# Electron affinity of Sb2Se3 (single layer) as a function of strain along a shortest lattice vector under uniaxial stress

At what strain along a shortest lattice vector under uniaxial stress is the electron affinity of Sb2Se3 (single layer) equal to 4.54 eV, within 0.02 eV? PBEsol calculations in Quantum ESPRESSO give the answer. Runs are possible only at the following settings: 0, +1, +2 and +4 %.

First run: +4 %, result 4.80 eV.

Starting at the extreme setting left a value that is too high. Every remaining setting lies on one side. The next run uses +2 % and gives 4.63 eV.

A linear estimate from the last two runs puts the target near +0.9 %. The closest setting, +1 %, gives 4.54 eV.

This is within the tolerance of the target, so the search ends.